The aim was a volume per atom of 15.340 Å³ for Pt (fcc), within 0.010 Å³, by adjusting the share of Pt replaced by Pd. All runs were PBE calculations in Quantum ESPRESSO. We can run at 0, 25, 50, 75 and 100 %, but not at anything in between or beyond those.

I started at 75 %, which gave 15.372 Å³. That is above the target. To see which way the value moves, a second run was needed, and at 50 % it gave 15.420 Å³.

Fitting a straight line to the last two runs points to about 92 %. The run at 100 %, as close to that as the settings allow, gave 15.340 Å³. That falls within the tolerance, so no further runs were needed.